### Biaxial strain in the (100) plane required for a target band gap in LuYSi2O7 (C2/m)

Task: find the biaxial strain in the (100) plane at which the band gap of LuYSi2O7 (C2/m) reaches 6.702 eV, within 0.010 eV. Calculations with HSE06@PBE in GPAW 26.7.0 answer this. All structures had been relaxed with r2SCAN before these calculations. Permitted settings for the runs are -1.5, -1, -0.5 and 0 %. Intermediate values are not available.

A first calculation at 0 % yields 6.632 eV.

The opening run at the end of the available range fell short of the target. With one side excluded, −1 % is tried next. It gives 6.733 eV.

A straight line through the last two runs reaches the target near −0.69 %. The nearest available setting, −0.5 %, gives 6.685 eV.

Look at −1 % and −0.5 %. No other setting lies between them. The target of 6.702 eV falls between their results. But both results miss the tolerance. So the search ends with −0.5 % as the closest, at 6.685 eV. Drawing a straight line between the two results gives about −0.68 %.